**Locating a required longitudinal speed of sound among crystals of four elements**

This search aims to identify, among 13 crystals of four elements, one whose longitudinal speed of sound equals 5.732 km/s within 0.200 km/s. The longitudinal speed of sound of each candidate is computed individually with r2SCAN+rVV10 in the unnamed plane-wave code. For all candidates, the mean atomic mass is available beforehand, as listed below.

```
candidate   structure  mean atomic mass (u)
MgHfAl2O6      P4/mmm                  35.3
AlInBiAs          R3m                 106.4
MgZnCd2O4        Amm2                  47.3
ScPb2SbO6      P4/mmm                  67.7
Sr2HfPbO6       Fm-3m                  65.7
AlInCu2O4       P-3m1                  41.6
SrHfAl2O6      P4/mmm                  41.6
ZrTiPb2O6        P4mm                  64.9
YScAl2O6           R3                  28.4
CaHfAl2O6      P4/mmm                  36.9
In2CuAgSe4        I-4                  89.6
Ba2TiPbO6       Fm-3m                  62.6
ScAlIn2O6       P-6m2                  39.8
```

In earlier results for crystals of four elements, the mean atomic masses and longitudinal speeds of sound mostly move in opposite directions: a higher mean atomic mass goes with a lower longitudinal speed of sound. The search draws on this.

The first calculation concerns YScAl2O6. Its longitudinal speed of sound comes out at 8.481 km/s.

Because the result lies above the target, the choice falls on a crystal with a higher mean atomic mass, namely ScPb2SbO6 (67.7 u). The calculated value is 5.816 km/s.

This satisfies the tolerance, so the crystal is the one sought. The search required two runs in total.